Which of 14 crystals that contain germanium has a mean nearest-neighbour distance of 2.173 Å, within 0.030 Å? The mean nearest-neighbour distance is calculated with vdW-DF-cx in SIESTA, one candidate at a time.

Each candidate's mean atomic mass is known in advance and listed below.

| candidate | structure | mean atomic mass (u) |
|---|---|---|
| HfSi3Ge2C2 | P3m1 | 54.0 |
| CdGeP2 | I-42d | 61.7 |
| CoSiGe | half-Heusler | 53.2 |
| TiTaSi2Ge2 | C2 | 71.7 |
| TiCo6Si2Ge4 | P-6m2 | 57.6 |
| GeSe | Ibam | 75.8 |
| Zn4Si2GeSnN8 | P1 | 38.8 |
| TaGe | zinc blende | 126.8 |
| GeSnO2 | P4mm | 55.8 |
| ZrTiGe2 | P4/mmm | 71.1 |
| TiNi3Si3Ge | Pm | 47.6 |
| Si3Ge2PbC2 | P3m1 | 57.6 |
| GeO2 | P4_2/mnm | 34.9 |
| GeSe2 | CdI2 type | 76.9 |

The choice is guided by earlier results for crystals that contain germanium: where the mean atomic mass is higher, the mean nearest-neighbour distance is mostly larger too. A first calculation, for GeSe, returns 2.606 Å. Since the result exceeds the target, Zn4Si2GeSnN8 follows, with a lower mean atomic mass of 38.8 u, and yields 1.867 Å. Linear estimate: a mean atomic mass near 54.1 u. The closest remaining candidate is HfSi3Ge2C2 at 54.0 u, which yields 2.173 Å. This is the crystal that was looked for. It meets 2.173 Å, and the search needed three runs.